The aim was to find, among 9 films with (11-20) faces, one whose surface energy is 0.695 J/m² to within 0.040 J/m², calculating candidates one after another with PBEsol in GPAW.

From earlier calculations, the candidates have the following values of mean nearest-neighbour distance.

| candidate | crystal structure | film | mean nearest-neighbour distance (Å) |
|---|---|---|---|
| ZnCoTe2(11-20) | R3m | 6.2 Å | 2.47 |
| MgZnHgS3(11-20) | P3m1 | 6.0 Å | 2.35 |
| TiTaC2(11-20) | R-3m | 7.7 Å | 2.11 |
| TiAl3Cu(11-20) | P3m1 | 4.2 Å | 2.56 |
| NbCuO3(11-20) | R-3c | 10.3 Å | 1.88 |
| In2TeC(11-20) | R3m | 5.9 Å | 2.32 |
| TlBiS2(11-20) | R-3m | 4.1 Å | 2.66 |
| Ge2SnSe2S(11-20) | P3m1 | 5.9 Å | 2.48 |
| SiGeC(11-20) | P3m1 | 5.0 Å | 1.96 |

For films with (11-20) faces, earlier results show a lower surface energy mostly where the mean nearest-neighbour distance is larger, so this trend guides the search.

A first calculation for ZnCoTe2(11-20) yields a surface energy of 0.376 J/m².

As this falls short of the target, we moved to MgZnHgS3(11-20), a crystal with a smaller mean nearest-neighbour distance (2.35 Å), which gives 0.451 J/m².

A linear estimate from the last two results points to a mean nearest-neighbour distance of about 1.96 Å. Among those left, SiGeC(11-20) (1.96 Å) is closest, with a result of 1.307 J/m².

Joining the last two results by a straight line suggests a mean nearest-neighbour distance of roughly 2.24 Å. The closest remaining candidate is In2TeC(11-20), at 2.32 Å, which yields 0.658 J/m².

The result falls within the tolerance, so this is the crystal the search was looking for.